At which biaxial strain in the (001) plane does the minimum direct gap of MgF2 (rutile) reach 7.69 eV, within 0.02 eV? I answer this question with calculations using r2SCAN in Quantum ESPRESSO 7.5. The atomic positions and cell shapes are those obtained by an earlier relaxation with PBE. Calculations are available only at the following settings: -1.5, 0, +1.5 and +3 %.

The run at 0 %, with which I began, gives 7.79 eV. The value is above the target, and a single run does not show which way to go. A second calculation at +1.5 % gives 7.68 eV. This lies within the tolerance of the target, so I end the search here, after two runs.